Among 10 crystals of four elements, a crystal is sought whose effective electron mass is 0.627 mₑ ± 0.030 mₑ. Candidates are calculated one by one with PBE in VASP. The minimum direct gap of each candidate is known from earlier calculations and is listed below.

\begin{tabular}{lrr}
\hline
candidate & structure & minimum direct gap (eV) \\
\hline
Ba2LiReO6 & Fm-3m & 1.87 \\
YAlSi2O7 & C2 & 4.83 \\
ZrHfSn2O8 & I-4 & 2.99 \\
LiAlSi2N4 & I-4 & 3.64 \\
ScZn3GaO6 & R3m & 1.15 \\
Hg2Pb2Se3S & Pm & 0.50 \\
Cs2Pb2I3Cl3 & Pmmm & 1.35 \\
CsCaI2Cl & P4/mmm & 4.18 \\
Al4InAs2P3 & R3m & 1.67 \\
Sc2AlGaN4 & Pmm2 & 1.85 \\
\hline
\end{tabular}

Rule from earlier results, limited to crystals of four elements: a larger minimum direct gap mostly goes with a larger effective electron mass. This rule guides the choice.

1. Al4InAs2P3 is calculated first. Its effective electron mass is 0.348 mₑ.
2. The result falls short of the target. The next candidate has a larger minimum direct gap: ZrHfSn2O8 (2.99 eV), giving 0.419 mₑ.
3. Too low. Next: CsCaI2Cl, with a larger minimum direct gap (4.18 eV). Result: 0.620 mₑ.

With this result the crystal matches the target of 0.627 mₑ within the tolerance, and the search stops.